Question: at which strain along [010] under uniaxial stress does the volume per atom of Sc6InN7 (Immm) reach 11.58 Å³, within 0.01 Å³? The answer is obtained from PBE calculations in VASP. Calculations are available only at -4.5, -3, -1.5 and 0 %.

The search begins at 0 % with a result of 11.75 Å³. The result is too high. The next setting, -1.5 %, was taken on the side indicated by the fact that stretching a crystal usually gives it more volume. It gave 11.67 Å³.

A straight line through the last two results puts the target near -3.2 %. At -3 %, the nearest setting available, the value is 11.58 Å³. This meets the target: at -3 %, the value is 11.58 Å³. The search took three runs.

All runs described above are listed below in the order in which they were carried out.

| strain (%) | volume per atom (Å³) |
|---|---|
| 0 | 11.75 |
| -1.5 | 11.67 |
| -3 | 11.58 |